For Ta2O5 (Cmmm), we search for the pressure that gives a volume per atom of 13.97 Å³ within 0.02 Å³, using PBE in SIESTA. The data set contains runs at 0, 2.5, 5 and 7.5 GPa only.

We start at 0 GPa and obtain 14.12 Å³. The value so far is too high. Since pressure lowers the volume per atom, the search moves to 2.5 GPa, which gives 13.96 Å³. With this result inside the tolerance, the search is complete.